# Search over biaxial strain in the (100) plane for the volume per atom of TeSe2 (C2/m)

Goal: find the biaxial strain in the (100) plane at which the volume per atom of TeSe2 (C2/m) reaches 30.6 Å³, within 0.1 Å³. Calculated with rev-vdW-DF2 in VASP. The available settings are -4.5, -3, -1.5 and 0 %. Nothing in between can be run.

Run 1, at -4.5 %, gives 29.9 Å³. The result is too low. From physics, stretching a crystal usually gives it more volume. So the search goes to -1.5 %. It gives 31.4 Å³. By a straight line through the last two points, the target lies at about -3.1 %. The run at -3 %, the closest setting available, gives 30.7 Å³. The result is within the tolerance. The search is finished after three runs.

The runs above, listed in order:

| strain (%) | volume per atom (Å³) |
|---|---|
| -4.5 | 29.9 |
| -1.5 | 31.4 |
| -3 | 30.7 |